Using VASP 6.6.1 with rSCAN, we search for the share of Sn replaced by Si at which the band gap of Ti4PdPt3Sn4 (P-43m) equals 0.996 eV, allowing 0.010 eV. Runs can be performed at 0, 25, 50, 75 and 100 %, but not at any intermediate setting.

The first calculation, at 50 %, yields 0.902 eV. The value is below the target. A second run at 75 % is needed to find the direction, and gives 0.992 eV. That result meets the target of 0.996 eV within the tolerance, and we stop after two runs.